Finding the pressure at which TaGe2Pb2C (P3m1) reaches a given lattice parameter a

We searched for the pressure that brings the lattice parameter a of TaGe2Pb2C (P3m1) to 3.3455 Å within 0.0020 Å, using PBE in VASP 6.6.1. No setting other than 0, 0.5, 1 and 1.5 GPa can be run.

A first calculation at 0 GPa yields 3.3706 Å.

Because pressure usually shortens the lattice parameters, a result that is too high points to 0.5 GPa. That run gives 3.3582 Å.

From a straight line through the last two runs, the estimate is 1.01 GPa. The run at 1 GPa, nearest to it, gives 3.3469 Å.

That is within tolerance, so no further run is needed. The search took three runs.